## Dependence of the lattice parameter a of Si (Ia-3) on share of Si replaced by C

The search determines the share of Si replaced by C at which the lattice parameter a of Si (Ia-3) reaches 6.52 Å to within 0.06 Å, using r2SCAN calculations in VASP. Results are available solely for 0, 12.5, 50, 75 and 100 %.

The search starts at 100 %, with 4.47 Å. A value below the target at the outermost setting leaves settings on one side only. The next, 50 %, yields 5.44 Å.

A further step, to 0 %, yields 6.64 Å. The target lies between the results at 0 % and 50 %, so 12.5 % is tried next, giving 6.33 Å. No available setting reaches the target of 6.52 Å. The neighbouring settings 0 % and 12.5 % give results on either side of it, but neither lies within the tolerance. The closest is 0 %, with 6.64 Å, and a straight line between the two results reaches the target at about 5 %.

All runs are summarized below in the order in which they were carried out.

```
share replaced (%),a (Å)
100,4.47
50,5.44
0,6.64
12.5,6.33
```